Search over pressure for a wanted lattice parameter a of CdHgS2 (P3m1)

For CdHgS2 (P3m1), the pressure was sought at which the lattice parameter a equals 4.0669 Å, within 0.0050 Å. The answer was obtained from LDA calculations in VASP 6.6.1. The answer has to be looked for among 0, 2, 4 and 6 GPa, since runs are possible at these settings only.

A first run was made at 0 GPa and gave 4.1086 Å. It is known that pressure usually shortens the lattice parameters. With the current value too high, the search was therefore moved to 2 GPa, where 4.0702 Å was found. The tolerance is met by this value, so the search was concluded.